**Selection by electron affinity among films that contain fluorine**

The electron affinity of 14 films that contain fluorine is calculated one candidate at a time, with LDA in GPAW, until one comes within 0.2 eV of 0.8 eV.

Values of band gap from earlier calculations are available for all candidates and are given below.

```
candidate        crystal structure                     film  band gap (eV)
RbAgF2(001)                      –  11 Å, Ag at the surface          1.630
NaBiF4(11-20)                 R-3m                    6.0 Å          3.701
NaF(001)                 rock salt                    9.0 Å          5.926
SrF2(110)                 fluorite                    6.0 Å          5.464
Cs2ZrF6(10-10)               P-3m1                   21.4 Å          6.893
RbF(001)                 rock salt                   13.7 Å          5.175
RbGaF4(100)                  I-4m2                   11.1 Å          4.875
SnF2(111)                 fluorite                   16.7 Å          3.013
CaHfO2F2(11-20)                R3m                    3.7 Å          4.663
ZnCdPF(11-20)                P-6m2                    8.1 Å          0.868
MgZnF4(100)                   Cmmm                    9.7 Å          4.247
CdF2(110)                 fluorite                    7.5 Å          2.917
Sr2CaF6(11-20)               P-3m1                    3.9 Å          6.009
LuOF(0001)                    R-3m                    6.2 Å          4.485
```

The choice was guided by a trend found in earlier results for films that contain fluorine: where the band gap is larger, the electron affinity is mostly smaller.

1. The first calculation, for CaHfO2F2(11-20), yields an electron affinity of 1.9 eV.
2. The result lies above the target, so NaF(001), whose band gap is larger at 5.926 eV, is calculated next. It yields 1.2 eV.
3. A linear estimate from the last two results places the target near a band gap of 6.648 eV. The closest remaining candidate is Cs2ZrF6(10-10) (6.893 eV), which gives 0.7 eV.

As the result lies within the tolerance, the search ended with this crystal.